**Screening of crystals that contain silicon for a given minimum direct gap**

Task: find which of 13 crystals that contain silicon has a minimum direct gap of 3.602 eV, within 0.100 eV. The minimum direct gap is calculated for one candidate at a time with LAK in VASP 6.6.1.

Values of mean atomic mass, available for all candidates, are given in the following table.

```
candidate          mean atomic mass (u)
SnSiO4 (I-4)                         35
SnSiO4 (F-43m)                       35
SiC (P3m1)                           20
Mg4SiSnO8 (F-43m)                    27
Si5Ge3 (Amm2)                        45
SiSn3C4 (P-43m)                      54
CuSiAsS (R3m)                        50
Ti2SiGeO8 (C2/m)                     27
SiC (zinc blende)                    20
CdSiP2 (I-42d)                       51
MgSiN2 (R3m)                         20
SiC7 (P-43m)                         14
Ti2SiPbO6 (P4mm)                     43
```

Earlier results for crystals that contain silicon show that those with a higher mean atomic mass mostly have a smaller minimum direct gap. This guides the choice of candidates. First candidate: MgSiN2. Calculated minimum direct gap: 2.423 eV. This is too low, so a crystal with a lower mean atomic mass is next: SiC7, with 14 u. It gives 3.657 eV. This crystal meets the target, and no further candidates need to be checked.